# A screen of crystals that contain niobium by minimum direct gap

Which of 12 crystals that contain niobium has a minimum direct gap of 1.0 eV, within 0.1 eV? The minimum direct gap is calculated for one candidate at a time. The calculations use PW91 in VASP. The mean atomic mass is already available for all candidates. The table gives it.

```
candidate,structure,mean atomic mass (u)
Li2TaNbO6,R3,38
LiTaNbHO6,R3,38
NbAlO4,P2_1/c,31
Ca2ScNbO6,P4/mmm,31
KLiTaNbO6,R3,42
Li2TaNbSe6,R3,76
Li2TaNbS6,R3,48
Nb2O5,C2/m,38
Sr2ScNbO6,P4/mmm,41
Ba2ScNbO6,P4/mmm,51
Sr2NbGaO6,P4/mmm,43
Mg2ScNbO6,P4/mmm,28
```

Earlier results cover crystals that contain niobium. In them, the minimum direct gap is mostly smaller where the mean atomic mass is higher. This helps decide which candidate to try.

First comes Li2TaNbSe6. Its result is 0.5 eV. The value falls short. So the search moves to a lower mean atomic mass. Next is Ba2ScNbO6, with 51 u. It yields 0.6 eV. That is too low. So the next crystal should have a lower mean atomic mass. The choice is Li2TaNbS6, with a mean atomic mass of 48 u. It gives 1.0 eV. The value lies within the tolerance. The crystal we wanted has been found.